A search among films that contain magnesium for a given surface energy

The goal is a surface energy of 1.0 J/m², within 0.1 J/m², among 10 films that contain magnesium. The candidates are calculated one by one with PBEsol in the unnamed code.

For each candidate, the mean nearest-neighbour distance is known from earlier work, and the table below summarises it.

| candidate | crystal structure | film | mean nearest-neighbour distance (Å) |
|---|---|---|---|
| LaMg2Zn2(100) | I4/mmm | 6.5 Å | 2.72 |
| Mg2ZnO3(11-20) | P-3m1 | 6.0 Å | 2.00 |
| MgCd3Te4(11-20) | R3m | 4.6 Å | 2.73 |
| MgGeN2(100) | Pna2_1 | 5.5 Å | 1.83 |
| MgGa2SiN4(100) | I-42m | 9.1 Å | 1.82 |
| MgHfIn2O6(11-20) | P-3m1 | 3.5 Å | 2.03 |
| MgGaInO4(11-20) | R3m | 8.4 Å | 1.96 |
| Mg2Pt(101) | I4/mcm | 18.9 Å | 2.67 |
| Mg3Sn(0001) | P6_3/mmc | 10.3 Å | 3.10 |
| Mg4ZnO5(010) | Immm | 6.3 Å | 2.10 |

Earlier results for films that contain magnesium show that those with a larger mean nearest-neighbour distance mostly have a lower surface energy, and this guides which candidate to try next. The first candidate is MgGa2SiN4(100), and its surface energy comes out as 3.3 J/m². The target lies below this value. The next crystal should have a larger mean nearest-neighbour distance, and Mg3Sn(0001), at 3.10 Å, is chosen. Its result is 0.5 J/m². A linear estimate based on the last two results points to a mean nearest-neighbour distance of about 2.87 Å. Among the candidates still open, MgCd3Te4(11-20) (2.73 Å) is nearest, giving 0.3 J/m². The result for MgCd3Te4(11-20) moved away from the target, against the rule of thumb, so the mean nearest-neighbour distance is clearly not all that counts. The search continues. Because the result is too low, we choose Mg4ZnO5(010) next, whose mean nearest-neighbour distance of 2.10 Å is smaller. Its value is 1.0 J/m². This is the crystal we were looking for, so the search ends here, after four runs.